Target: change in volume per atom of 1.53 %, tolerance 0.20 %. Candidates: 12 bismuth-doped crystals. Method: r2SCAN. Program: VASP 6.6.1. Calculations are made one candidate at a time. Table: distance to the site's neighbours of each candidate, taken from earlier calculations.

| candidate | crystal structure | defect | mean distance to neighbours (Å) |
|---|---|---|---|
| Si2Sn | Pm | Bi-doped, cell of 24 atoms | 2.755 |
| Ge3Sn3N8 | R-3m | Bi-doped, cell of 28 atoms | 2.263 |
| Pb7Se2S5 | P-1 | Bi-doped, cell of 28 atoms | 2.909 |
| Cd3TeS2 | P3m1 | Bi-doped, −3% biaxial strain in the (0001) plane, cell of 24 atoms | 2.814 |
| TaN | WC type | Bi-doped, cell of 36 atoms | 2.427 |
| In2O3 | R-3c | Bi-doped, cell of 40 atoms | 2.337 |
| TiSnO3 | P4mm | Bi-doped, cell of 30 atoms | 2.368 |
| YZrHCl | R3m | Bi-doped, cell of 28 atoms | 3.046 |
| ZrTiO4 | P2/c | Bi-doped, cell of 24 atoms | 2.374 |
| CdCu2SnS4 | I-42m | Bi-doped, cell of 32 atoms | 2.638 |
| ZnS | P3m1 | Bi-doped, cell of 48 atoms | 2.614 |
| RuO2 | Pa-3 | Bi-doped, cell of 24 atoms | 2.243 |

In earlier results for bismuth-doped crystals, crystals with a larger distance to the site's neighbours mostly had a smaller change in volume per atom, and this is used to direct the search. Starting with Bi-doped Cd3TeS2, the calculation yields a change in volume per atom of 0.90 %. Since the value falls short of the target, the search moves to a smaller distance to the site's neighbours. Bi-doped Si2Sn, at 2.755 Å, gives 0.91 %. To raise the result, Bi-doped ZnS is chosen, whose distance to the site's neighbours is smaller (2.614 Å). Its value is 2.10 %. The two most recent results, on a straight line, reach the target at a distance to the site's neighbours of approximately 2.682 Å. Calculated next: Bi-doped CdCu2SnS4 (2.638 Å), with 1.59 %. The result agrees with the target of 1.53 % within the tolerance. This crystal is therefore the one sought, found after four runs.